We want to find, among 12 crystals of two elements, one with a density of 5.457 g/cm³ (within 0.400 g/cm³). Each candidate is calculated in turn using PBE in VASP 6.6.1. Here is the mean atomic mass of every candidate, which is already available.

```
candidate         mean atomic mass (u)
Y4Be (Im-3m)                        73
Ir3O (Im-3m)                       148
HfC4 (I4/mmm)                       45
NaB4 (P-6m2)                        13
Ca2P (P6/mmm)                       37
V3H (Cu3Au type)                    38
VSi2 (Fddd)                         36
Cu4Mo (P6/mmm)                      70
Cs5I2 (P6/mmm)                     131
ZrH (P6/mmm)                        46
Ta4Ge3 (P6/mmm)                    135
Cd2S (P4/mmm)                       86
```

For crystals of two elements, earlier results show that those with a higher mean atomic mass mostly have a higher density. That helps decide which candidate to try next. The first candidate, VSi2, gives 4.639 g/cm³. Too low, so the next choice is HfC4, whose mean atomic mass is higher at 45 u. The result is 7.031 g/cm³. The linear estimate from the last two results is a mean atomic mass of roughly 39 u. V3H, with 38 u, is the closest of those left, and its result is 5.515 g/cm³. So V3H is the answer, with 5.515 g/cm³. In total this needed three runs.